Finding the isotropic strain that gives AlN (zinc blende) the wanted width of the top valence band

Using r2SCAN in the unnamed code, we looked for the isotropic strain at which the width of the top valence band of AlN (zinc blende) comes to 2.58 eV, allowing a deviation of 0.01 eV. The available runs are restricted to 0, +0.5, +1.5, +2.5 and +3 %, and intermediate settings were not computed.

Starting at 0 %, we obtain 2.68 eV.
With the first run at an extreme setting giving too high a value, there was only one way to go, and +0.5 % was run next, giving 2.65 eV.
A linear estimate from the last two runs points to about +1.67 %. We used +1.5 %, as near to this as possible, and found 2.59 eV.
This is within the tolerance, which ends the search after three runs.